The question is which of 10 films that contain titanium reaches an electron affinity of 4.33 eV within 0.20 eV. Calculations with LDA+U in SIESTA address one candidate at a time. Before these calculations, all structures had been relaxed with PBEsol.

The band gap of each candidate is known from earlier calculations:

| candidate | crystal structure | film | band gap (eV) |
|---|---|---|---|
| MgTiO3(11-20) | R-3 | 10.1 Å | 3.2 |
| TiGeO4(010) | Cmmm | 16.1 Å | 1.3 |
| HfTiO4(001) | P2_1 | 10.2 Å | 2.9 |
| Ti2O3(100) | Pnma | 3.9 Å | 0.5 |
| TiO2(001) | Pbcn | 9.8 Å | 2.8 |
| MgTi2O5(001) | Cmcm | 5.0 Å | 3.1 |
| ZrTiO4(100) | Pmma | 9.7 Å | 2.6 |
| Sr2ZrTiO6(100) | I4/m | 5.6 Å | 3.9 |
| TiSiO4(100) | Cmmm | 9.4 Å | 1.0 |
| Sr2HfTiO6(100) | I4/m | 8.4 Å | 3.3 |

For films that contain titanium, earlier results indicate that electron affinities mostly fall as band gaps rise. Candidates are chosen accordingly. The first candidate is TiGeO4(010), with an electron affinity of 6.46 eV. Above target. TiO2(001), whose band gap is larger at 2.8 eV, gives 4.25 eV. This crystal is the one sought. Search complete.